### Screening crystals that contain bromine for a target effective electron mass

The aim is to find which of 11 crystals that contain bromine has an effective electron mass of 0.29 mₑ, within 0.01 mₑ. The effective electron mass is calculated with PBE in VASP, one candidate at a time. The band gap of each candidate is known from earlier calculations:

| candidate | structure | band gap (eV) |
|---|---|---|
| Li8H6BrClO6 | Pm | 4.6 |
| KAgIBr | R3m | 2.1 |
| Ag6TeSBr2 | C2 | 0.4 |
| LiBr | NiAs type | 4.9 |
| SrBrF | P4/nmm | 5.0 |
| Na3LiBr4 | Pm-3m | 4.2 |
| LiAg3Br4 | C2/m | 1.2 |
| Mg8As4BrCl3 | R-3m | 0.7 |
| Cs3Na2Br5 | I4/mmm | 3.6 |
| Pb2Br2O | Cmmm | 1.1 |
| Cd3Br4F2 | I4/mmm | 1.7 |

In crystals that contain bromine, earlier results link a larger band gap mostly to a larger effective electron mass. This trend guides which candidate comes next.

The effective electron mass of Li8H6BrClO6, the first candidate, comes out as 0.58 mₑ.

The result is too high. Next is Mg8As4BrCl3, whose band gap is smaller (0.7 eV), giving 0.16 mₑ.

Linear estimation from the last two results suggests a band gap near 1.9 eV. Among the remaining crystals, Cd3Br4F2 with 1.7 eV is closest and gives 0.26 mₑ.

A straight line through the last two results puts the target at a band gap of about 2.0 eV. Of those left, KAgIBr comes nearest (2.1 eV) and gives 0.28 mₑ.

The target of 0.29 mₑ is met by KAgIBr, at 0.28 mₑ, after four runs.